Among 11 crystals of four elements, I searched for one whose band gap equals 3.5 eV to within 0.1 eV, using HSE06 calculations in the unnamed plane-wave code, one candidate at a time. Earlier calculations provide the formation energy for each candidate, as listed in the following table.

| candidate | structure | formation energy (eV/atom) |
|---|---|---|
| TaNbBi2O8 | P2 | −2.1727 |
| Mg2HfGeSe6 | R3 | −0.9631 |
| Ti4PdPt3Ge4 | P-43m | −0.9713 |
| TiAl2NiCu4 | Pmmm | −0.1220 |
| Zr4Ti4CuAg3 | I4mm | −0.0396 |
| BeCd4Te4Se | R3m | −0.5506 |
| SrCuAgGe2 | I-4m2 | −0.3306 |
| MgAg2GeTe4 | I-42m | −0.3677 |
| CdSnAsP | R3m | −0.1358 |
| LiAgB2Te4 | I-4 | −0.0936 |
| Ag2HgSnSe4 | I-42m | −0.3370 |

In earlier results for crystals of four elements, the ones whose formation energy is higher mostly have a band gap that is smaller. This trend, which I apply only within crystals of four elements, guided the choice. The band gap of Ti4PdPt3Ge4, the first candidate, is 1.4 eV. Because this is too low, I picked TaNbBi2O8 next, with a lower formation energy (−2.1727 eV/atom). The calculation yields 3.5 eV. That is within the tolerance of the target, and I stopped the search at this crystal.